The question was at which biaxial strain in the (001) plane the density of V2O5 (P2_1/m) reached 4.053 g/cm³, within 0.007 g/cm³. We answered it with LDA calculations in CP2K. The available settings were -2.4, -1.2, 0, +1.2 and +2.4 %. No others could be used.

At 0 %, the first run gave 3.995 g/cm³. Stretching a crystal usually lowers its density. The value so far was too low, so this fixed the side to search. We ran -1.2 % and obtained 4.036 g/cm³. That moved toward the target, but too little. We went further, to -2.4 %. It gave 4.057 g/cm³. That met the tolerance. The search was over after three runs.